### The Fermi velocity of WMo3 (P4/mmm) as a function of biaxial strain in the (001) plane

Using ABINIT with PBEsol, we search for the biaxial strain in the (001) plane giving WMo3 (P4/mmm) a Fermi velocity of 5.162 ×10⁵ m/s, within 0.020 ×10⁵ m/s. We can run at -0.75, 0, +0.75 and +1.5 % only.

The first run, at 0 %, gives 4.993 ×10⁵ m/s.

The value is below the target. With only one point, the direction is unclear, so we try −0.75 % and get 5.154 ×10⁵ m/s. This lies within the tolerance of the target, so the search ends after two runs.